The task was to set the pressure so that AlGaIn2S6 (P-6m2) had a band gap of 1.10 eV, within 0.01 eV. Calculations with r2SCAN in GPAW answered it. Before these calculations, the structures were relaxed with PBEsol. The answer had to come from runs at 0, 1, 2 and 4 GPa. Those were the only settings allowed.

At 0 GPa, the first run gave 0.83 eV. The first run had used the setting at one end of the range. Its result was too low. Only settings on one side were left. The next was 2 GPa. It gave 0.97 eV.

We drew a straight line through the last two results. It hit the target near 3.9 GPa. We ran the closest setting, 4 GPa, and got 1.10 eV. That fell within the tolerance. No further run was needed.